Here is how I searched 12 crystals that contain aluminium for a formation energy of -3.12 eV/atom, within 0.10 eV/atom. The runs used PBE in VASP 6.6.1, one candidate at a time. Earlier calculations give the volume per atom for each candidate:

| candidate | structure | volume per atom (Å³) |
|---|---|---|
| Al5Sb4P | R3m | 28.26 |
| LuScAl2O6 | P3m1 | 12.11 |
| Al4Sb3As | P-4m2 | 28.48 |
| AlAgTe2 | R3m | 32.09 |
| Al4Sb3P | Cm | 27.61 |
| Sc2AlGaSb4 | P4/mmm | 25.47 |
| AlGa3Sb4 | Cm | 30.08 |
| BaAl2B2O7 | R32 | 15.23 |
| Al3BP2N2 | Pm | 13.30 |
| MnAl5Cu4 | Imma | 13.46 |
| AlIn3Sb3As | R3m | 33.03 |
| Al3B5As8 | Pm | 17.33 |

I chose by volume per atom. In earlier results for crystals that contain aluminium, crystals with a larger volume per atom mostly have a higher formation energy. First up was AlGa3Sb4. The result was -0.16 eV/atom. The result was above the target. So I went to a smaller volume per atom and chose Al3BP2N2 (13.30 Å³). That gave -0.67 eV/atom. Too high. Next was LuScAl2O6, with a smaller volume per atom of 12.11 Å³. The result was -3.06 eV/atom. This one fits, so I stopped here.